Among 10 crystals that contain mercury, we look for a maximum zone-centre phonon frequency without LO shift of 138.90 cm⁻¹ within 20.00 cm⁻¹, calculating one candidate after another with r2SCAN in the unnamed plane-wave code. Earlier calculations give the volume per atom of each candidate:

```
candidate           volume per atom (Å³)
LaHg (CsCl type)                    29.7
Hg5Se2S3 (I-4m2)                    27.4
Hg5Te2Se3 (R3m)                     31.9
HgCdSe2 (Cm)                        29.2
AlAgHg2Se4 (I-42m)                  27.0
HgSnCO (R3m)                        16.7
Hg3BN3 (P4/mmm)                     14.4
MgHgS2 (I-42d)                      24.2
Hg3Te2Se (Imm2)                     33.4
HgTe (wurtzite)                     35.6
```

Earlier results for crystals that contain mercury show that those with a larger volume per atom mostly have a lower maximum zone-centre phonon frequency without LO shift. This guides the choice of candidates.

1. The calculation for Hg3Te2Se, the first candidate, yields a maximum zone-centre phonon frequency without LO shift of 160.40 cm⁻¹.
2. This is too high, so the next candidate has a larger volume per atom: HgTe, with 35.6 Å³. It gives 133.60 cm⁻¹.

The result is close enough to 138.90 cm⁻¹, and this crystal completes the search.